**The number of layers at which In2SeS (R3m) reaches a chosen band gap**

Using r2SCAN+D3(BJ) in GPAW 26.7.0, I searched for the number of layers at which the band gap of In2SeS (R3m) equals 1.30 eV, within a tolerance of 0.05 eV. For the structures themselves, I relied on an earlier relaxation with PBE+D3(BJ). Runs are possible only at the following settings: 1, 2, 3 and 4 layers.

The starting point was 4 layers, where the result was 1.13 eV.

2 layers was tried next, because the first run, made at the end of the range of settings, gave a value that was too low and left candidates on one side only. It gave 1.55 eV.

The results at 2 layers and 4 layers bracket the target. The next run, at 3 layers between them, gave 1.29 eV.

With this result the target is met within the tolerance, after three runs.

I have collected all of these runs in the following table, in chronological order.

```
layers  band gap (eV)
4                1.13
2                1.55
3                1.29
```